The effective hole mass of SbNO (I2_12_12_1) is to be brought to 3.354 mₑ, within 0.020 mₑ, by choosing the strain along [001] under uniaxial stress. Calculations use HSE06 in the unnamed code. Only the settings -4.5, -3, -1.5 and 0 % are available for calculation.

The first run, at 0 %, gives 3.642 mₑ. At the starting setting, which lies at one end of the range, the value came out too high. All remaining candidates lie on one side of this setting. Of these, -1.5 % was run next. Its result is 3.495 mₑ. From a straight line through the last two results, the target lies at about -2.9 %. The next run is at -3 % and gives 3.341 mₑ. This result matches the target of 3.354 mₑ within the tolerance. The search ends here, after three runs.